Screening crystals of two elements for a target density

Which of 10 crystals of two elements has a density within 0.30 g/cm³ of 9.51 g/cm³? Candidates are calculated one by one with r2SCAN in the unnamed code.

Each candidate's mean atomic mass is known beforehand and is given in the table below.

| candidate | structure | mean atomic mass (u) |
|---|---|---|
| Si3As4 | Fd-3m | 55 |
| BaSr | CsCl type | 112 |
| HfTi | Cm | 113 |
| CaLi2 | P6_3/mmc | 18 |
| AgRu | CsCl type | 104 |
| Sc2In | P6_3/mmc | 68 |
| Al3Fe4 | I4/mmm | 43 |
| ZnSe | rock salt | 72 |
| TiH | P4_2/mmc | 24 |
| CO2 | P2_1/c | 15 |

Earlier results for crystals of two elements show that those with a higher mean atomic mass mostly have a higher density. This guides the choice of the next candidate.

Starting with Sc2In, the result is 4.92 g/cm³. Since the value is below the target, a crystal with a higher mean atomic mass is chosen next. This is HfTi (113 u), which gives 9.45 g/cm³. The value falls inside the tolerance. This is the crystal the search was for.